# Selecting by band gap from a set of crystals that contain indium

The task is to find, among 9 crystals that contain indium, one whose band gap is 0.77 eV to within 0.05 eV. Each candidate is calculated in turn with PBEsol in FLEUR. The following table gives the known mean atomic mass of each candidate.

```json
[
  {"candidate": "HfInRh2", "structure": "Heusler", "mean atomic mass (u)": 125},
  {"candidate": "Al2GaInN4", "structure": "Pm", "mean atomic mass (u)": 37},
  {"candidate": "InSb", "structure": "rock salt", "mean atomic mass (u)": 118},
  {"candidate": "Sc4InN5", "structure": "I4/m", "mean atomic mass (u)": 36},
  {"candidate": "Al2InAs2P", "structure": "Cm", "mean atomic mass (u)": 58},
  {"candidate": "InTlP2", "structure": "R3m", "mean atomic mass (u)": 95},
  {"candidate": "AlInAsP", "structure": "R3m", "mean atomic mass (u)": 62},
  {"candidate": "ScGaInN3", "structure": "Imm2", "mean atomic mass (u)": 45},
  {"candidate": "GaInSbN", "structure": "R3m", "mean atomic mass (u)": 80}
]
```

Among crystals that contain indium, a higher mean atomic mass mostly goes with a smaller band gap, according to earlier results. This helps us choose the next candidate.

A calculation for ScGaInN3 comes first and yields 1.24 eV. Too high. We therefore choose AlInAsP, whose mean atomic mass is higher (62 u), and find 0.76 eV. The result fits the target of 0.77 eV, so this is the crystal we wanted. In all, the search took two runs.